The aim of this part is to find the pressure at which the mean nearest-neighbour distance of GePb3C2 (Cmc2_1) reaches 2.327 Å, to within 0.003 Å, using PBEsol calculations in VASP. Only the settings 0, 2, 4 and 8 GPa were available for the runs.

I started with a run at 0 GPa, which gives 2.366 Å.

It is known that pressure usually brings the atoms closer together. As the current value was too high, this pointed towards 2 GPa, and that run returned 2.346 Å.

A straight line through the last two runs reaches the target at about 3.9 GPa, so the next run was made at the nearest available setting, 4 GPa, which gives 2.329 Å.

As this falls within the allowed deviation from 2.327 Å, the search stopped here, having taken three runs in total.